The question is which biaxial strain in the (10-10) plane gives BaO (NiAs type) a band gap of 4.23 eV, with a tolerance of 0.01 eV. DD-PBE0 calculations in VASP 6.6.1 settle it. The structures used here had earlier been relaxed with HSE06. Only the settings -3, -2, -1 and 0 % are available for calculation, and no values in between can be run.

Starting at 0 %, the result is 4.28 eV.

The search began at the limit of the available settings, and the result there was too high. With only one direction left open, the next run took -1 % and returned 4.26 eV.

The last step went the right way but not far enough, so -2 % comes next. It gives 4.23 eV.

That result is within the tolerance, and the search stops after three runs.